We ask which of 14 crystals that contain aluminium has a minimum direct gap of 1.65 eV, within 0.10 eV, and calculate the minimum direct gap one candidate at a time with HSE06+D3(BJ) in VASP. Before these calculations, we relax the crystal structures with r2SCAN.

We start from the mean atomic mass, which the table gives for each candidate.

```
candidate,mean atomic mass (u)
Al5InSb5As (Cm),77.79
AlGa2As2P (Pm),57.87
AlBiO3 (cubic perovskite),56.79
AlIn2SbAs2 (Imm2),88.04
Al2InAs2P (P3m1),58.27
AlGa2As2N (Pm),55.05
Al7As6P (R3m),47.81
AlGa2SbAs2 (Pm),73.01
AlBP2 (P-4m2),24.93
Al2InSbAs2 (P3m1),73.40
Al2GaAs2P (P3m1),50.75
AlIn4As3P2 (R3m),77.30
Al4As3P (P-43m),45.46
Al2InSb2As (P3m1),81.20
```

The search draws on earlier results for crystals that contain aluminium, in which the minimum direct gap is mostly smaller where the mean atomic mass is higher.

1. For Al2GaAs2P, the first candidate, we obtain a minimum direct gap of 2.28 eV.
2. Too high. The next candidate, Al2InAs2P, has a higher mean atomic mass (58.27 u) and yields 2.26 eV.
3. The result exceeds the target. We therefore pick AlGa2SbAs2, whose mean atomic mass is higher at 73.01 u, and obtain 1.02 eV.

After three runs, the search ends without a match. The results so far and the search rule place the mean atomic mass of the wanted crystal between 58.27 u and 73.01 u, yet none of the untried candidates falls in that range. The closest result belongs to Al2InAs2P, at 2.26 eV.